**Screening crystals that contain titanium by band gap**

Among 14 crystals that contain titanium, one with a band gap of 3.38 eV (tolerance 0.10 eV) is sought. Each candidate is calculated separately, revPBE in ABINIT 10.8.3. Geometry relaxation was done separately, with PBE.

The mean atomic mass is already known for every candidate:

```
candidate                  mean atomic mass (u)
TiSiO4 (P-6m2)                             23.3
Sr2TiPbO6 (P4mm)                           52.6
TiW (Cmmm)                                115.9
BaSrHfTiO6 (F-43m)                         54.7
ZrTiH2 (Pm)                                35.3
HfTiO4 (P-4m2)                             48.4
SrCaTi2O6 (P4mm)                           31.9
TiO2 (P6_222)                              26.6
Ti2GeO6 (C222)                             29.4
MgTiO3 (R-3)                               24.0
BaSrTi2O6 (Fm-3m)                          41.7
TiNi (CsCl type)                           53.3
BaTiO3 (cubic perovskite)                  46.6
TiW (CsCl type)                           115.9
```

Among crystals that contain titanium, a higher mean atomic mass has mostly gone with a smaller band gap in earlier results. The search uses this to pick candidates. Run 1, TiSiO4: 3.87 eV. Above target. Next is ZrTiH2, with a higher mean atomic mass of 35.3 u: 0.00 eV. A linear estimate puts the target at a mean atomic mass of about 24.8 u. MgTiO3 comes nearest with 24.0 u and yields 3.63 eV. Linear estimate: target near mean atomic mass 24.8 u. TiO2, at 26.6 u, is closest among those left and gives 3.39 eV. This crystal meets the target within the tolerance. The search stops here.